On the biaxial strain in the (111) plane required for a given Fermi velocity in ZrCu (CsCl type)

The aim is to find the biaxial strain in the (111) plane at which ZrCu (CsCl type) has a Fermi velocity of 3.02 ×10⁵ m/s, to within 0.01 ×10⁵ m/s. Calculations were carried out with PBEsol in VASP. The available settings are limited to -1, 0, +1 and +2 %.

Starting at +2 %, the calculation returns 2.97 ×10⁵ m/s. With the first run at the outermost setting and its value too low, only settings on the opposite side are left to consider. The next run, at 0 %, gives 3.07 ×10⁵ m/s. A linear estimate from the last two results places the target near +1.0 %, so the next run is made at +1 %, yielding 3.02 ×10⁵ m/s. This value meets the target within the tolerance, and the search is therefore complete.